**Screening films that contain arsenic for a target electron affinity**

The goal is an electron affinity of 3.37 eV, with a tolerance of 0.03 eV. We go through 10 films that contain arsenic one at a time and calculate the electron affinity with revPBE in GPAW 26.7.0. A relaxation with PBE precedes these calculations and supplies the crystal structures. Earlier calculations give the band gap of each candidate, as listed below.

```
candidate         crystal structure                    film  band gap (eV)
Al4GaAs2P3(100)                Imm2                   5.9 Å           0.44
Ga3As2P(100)                   Imm2                   4.0 Å           1.81
Al4Ga2As3P3(100)                  –   8 Å, P at the surface           1.27
Al2GaAs3(100)                     –  8 Å, As at the surface           1.19
GaInSbAs(11-20)                P3m1                   8.7 Å           1.00
AlIn2As3(11-20)                P3m1                   4.3 Å           1.74
AlGaAsN(11-20)                  R3m                   3.5 Å           2.23
In2SbAs(11-20)                  R3m                   9.1 Å           0.72
CaZn2As2(10-11)               P-3m1                  12.9 Å           0.84
GaInAsN(11-20)                 P3m1                   3.7 Å           1.51
```

For films that contain arsenic, earlier results indicate that the band gap and the electron affinity mostly move in opposite directions. The search therefore picks candidates by their band gap.

We start with In2SbAs(11-20), which gives 3.93 eV.

The result lies above the target. We move to a larger band gap and take Al4Ga2As3P3(100) (1.27 eV), which yields 4.09 eV.

The result for Al4Ga2As3P3(100) increases the distance to the target, against expectation from its band gap. The search proceeds with other candidates. Since the value is too high, the next choice is Ga3As2P(100), with a larger band gap of 1.81 eV. The calculation returns 3.36 eV.

This crystal is the one the search looks for, so the search ends here.